Here we're looking for the share of Ge replaced by Si that gives Ni2PdPtGe4 (Pm) a mean nearest-neighbour distance of 2.3563 Å, within 0.0030 Å. The calculations are done with r2SCAN in VASP 6.6.1. The runs are limited to 0, 25, 50, 75 and 100 %, with nothing in between.

Starting at 75 %, we get 2.3359 Å. That's too low, and from one run we can't tell which way to go, so we try 100 %. It gives 2.3302 Å.

We moved away from the target there, so next we go to 25 %, on the opposite side, which gives 2.3708 Å. If you draw a straight line through the last two points, it reaches the target near 52 %. So we go to 50 %, the closest available, and get 2.3559 Å. We can stop here. At 50 % the value is 2.3559 Å, which meets the target of 2.3563 Å, after four runs.